### Results of the volume per atom search over crystals of space group Pm-3m

Among 10 crystals of space group Pm-3m, I looked for one with a volume per atom of 64.36 Å³, within 2.00 Å³, calculating one at a time with PBE in VASP 6.6.1. Here are the known values of the mean atomic mass for all the candidates.

| candidate | mean atomic mass (u) |
|---|---|
| Si3B4 | 18.2 |
| B3P | 15.9 |
| CaCr3Bi | 81.0 |
| Be3Ga2 | 33.3 |
| Cs4C | 108.7 |
| Sc4BP3 | 35.4 |
| K3ScSi | 38.1 |
| Mg3SiN | 23.0 |
| Ge3SnN | 70.1 |
| Ru4Si3 | 69.8 |

The guide here was a trend from earlier results for crystals of space group Pm-3m, in which a higher mean atomic mass mostly comes with a larger volume per atom.

The first candidate was Be3Ga2, and its volume per atom came out as 15.65 Å³. Since the result was too low, I moved to a crystal with a higher mean atomic mass, Cs4C (108.7 u), and got 63.14 Å³. This one fits, and the search ended after two runs.